The question is at which pressure the density of LaAgO2 (R-3m) reaches 6.621 g/cm³, to within 0.030 g/cm³. Calculations with the unnamed code at the PBEsol level are used to answer it. Calculations are, however, available only at 0, 2.5, 5 and 10 GPa, so the answer must be drawn from these settings alone.

The calculation at 0 GPa returns 6.111 g/cm³.

It is known that pressure raises the density. As the result obtained so far is too low, the search moves accordingly to 2.5 GPa, where the value is 6.257 g/cm³.

A linear estimate from the last two points places the target near 8.7 GPa, so the next run is at 10 GPa, the closest setting available. It gives 6.639 g/cm³.

The target of 6.621 g/cm³ is thereby met to within the tolerance, and the search stops here.

A complete record of the runs, in the order made, is given in the table below.

| pressure (GPa) | density (g/cm³) |
|---|---|
| 0 | 6.111 |
| 2.5 | 6.257 |
| 10 | 6.639 |